Suppose we need a crystal with an effective electron mass of 0.566 mₑ, within 0.040 mₑ, from a set of 15 crystals of four elements. Calculations with LAK in VASP 6.6.1 are done for one candidate after another. Before these calculations, all structures were relaxed with PBE. The following table gives the band gap of the candidates, as found in earlier calculations.

| candidate | band gap (eV) |
|---|---|
| CsBaBr2Cl (P4/mmm) | 4.51 |
| Cd4Te2SeS (P3m1) | 0.70 |
| LiZr2AlO6 (Pmm2) | 2.83 |
| BaSrI2F2 (Imma) | 4.95 |
| Al2GaSb2As (P3m1) | 0.71 |
| Sr3Ti2SnO9 (P4/mmm) | 2.39 |
| Y2TaNbO8 (C2) | 4.19 |
| ZrHfGe2O8 (I-4) | 4.75 |
| K2CdSiSe4 (I-4) | 2.65 |
| Zn3Cd5SeS7 (R3m) | 1.91 |
| ScAlGa2O6 (Cm) | 3.59 |
| Cd3Sn3Se5S (P3m1) | 0.66 |
| ScTaSn2O6 (Pmm2) | 2.12 |
| MgSi2SnO7 (C2) | 4.14 |
| LuAlBi2O6 (P4/mmm) | 0.61 |

The choice is guided by a trend seen in earlier results for crystals of four elements: a larger band gap mostly comes with a larger effective electron mass. Starting with Al2GaSb2As, we obtain 0.096 mₑ. This is too low, so we turn to a crystal with a larger band gap: Zn3Cd5SeS7, with 1.91 eV. It gives 0.183 mₑ. Since the result is too low, we move to LiZr2AlO6, whose band gap of 2.83 eV is larger. Its result is 0.554 mₑ. This is the crystal we wanted, and the search ended after three runs.